# Choice of strain along [100] under uniaxial stress to reach a specified maximum atomic spin moment for FeAgO2 (Cmcm)

The aim is to find the strain along [100] under uniaxial stress at which the maximum atomic spin moment of FeAgO2 (Cmcm) reaches 3.789 μB, to within 0.005 μB. This is answered with PBE calculations in VASP. Runs may be carried out at 0, +1, +2 and +3 %, and at no other settings.

At +3 %, the starting point, the result is 3.806 μB. The first run was made at one end of the range of settings, and its value came out too high. Only settings on one side of it therefore remain, so +1 % was run next, giving 3.769 μB.

Fitting a straight line to the last two results puts the target at roughly +2.1 %. The closest setting that can be used is +2 %, and it gives 3.792 μB. This is within tolerance of the target, so the search ends here.